**Screening films with (0001) faces for a target net spin moment per atom**

The goal is a net spin moment per atom of 1.964 μB, within 0.060 μB, among 8 films with (0001) faces. The candidates are calculated one by one with PBEsol in SIESTA 5.4.2. These calculations start from structures that had already been relaxed with PBE.

Below is the density of states near the Fermi level of every candidate as obtained in earlier calculations.

```
candidate       crystal structure                    film  DOS within 0.2 eV of the Fermi level (states/eV per atom)
Fe2Ni2W(0001)                   –   8 Å, W at the surface                                                       1.16
Co(0001)                      hcp                  18.1 Å                                                       0.88
FeCo2(0001)             CdI2 type                  12.3 Å                                                       1.28
Fe2Ni2Ru(0001)                  –  8 Å, Ru at the surface                                                       1.11
Fe3Ni2(0001)                    –  8 Å, Fe at the surface                                                       1.39
VSi2(0001)                 P6_422                  10.6 Å                                                       0.64
Fe3Re(0001)              P6_3/mmc                   4.0 Å                                                       1.30
Fe2O3(0001)                  R-3c                   8.9 Å                                                       0.83
```

Among films with (0001) faces, a higher density of states near the Fermi level has mostly gone together with a larger net spin moment per atom in earlier results. We use this to choose the next candidate.

The first candidate is VSi2(0001), and its net spin moment per atom comes out as 0.187 μB.

Because the result is too low, we choose Fe3Re(0001) next, whose density of states near the Fermi level of 1.30 states/eV per atom is higher. Its value is 0.596 μB.

Below target. The next choice is Fe3Ni2(0001), with a higher density of states near the Fermi level of 1.39 states/eV per atom. Its result is 2.009 μB.

With this result the search is complete, as this crystal is the one we set out to find.